This entry determines, by LDA calculations in SIESTA, the share of Pd replaced by Ag at which Co5Pd2 (R-3m) attains a net spin moment per atom of 1.294 μB within 0.006 μB. Before these calculations I relaxed the crystal structures with a different method, PBE. Calculations can be done at 0, 25, 50, 75 and 100 % and at no other settings.

A first calculation at 50 % yields 1.227 μB. This lies too low, but from one point I cannot tell which way the setting should move. A second run at 100 % gives 1.171 μB.

That moved away from the target. I go to the other side, to 0 %, and get 1.293 μB. This meets the target of 1.294 μB within the tolerance, so no further run is needed.